## A screen of crystals of two elements by density

We looked among 11 crystals of two elements for one whose density came to 14.27 g/cm³, within 0.40 g/cm³, calculating one candidate after another with revPBE in the unnamed code.

For each candidate, the mean atomic mass was known beforehand:

| candidate | structure | mean atomic mass (u) |
|---|---|---|
| CoSi2 | fluorite | 38.37 |
| CaSe | rock salt | 59.52 |
| ZnPb3 | Fm-3m | 171.74 |
| TiW2 | Cmmm | 138.52 |
| InN | rock salt | 64.41 |
| RuSi2 | fluorite | 52.41 |
| InSn | NiAs type | 116.76 |
| HfO2 | fluorite | 70.16 |
| TaN | rock salt | 97.48 |
| CrN | rock salt | 33.00 |
| Si3Sn | P-4m2 | 50.74 |

This rule held for crystals of two elements in earlier results: those with a higher mean atomic mass mostly had a higher density. It shaped the order of the search. The first candidate was InN, with a density of 8.07 g/cm³. Too low, and the search moved to a higher mean atomic mass, choosing TiW2 (138.52 u), which gave 14.12 g/cm³. That was close enough to 14.27 g/cm³, so this crystal was the one the search had been looking for. It took two runs.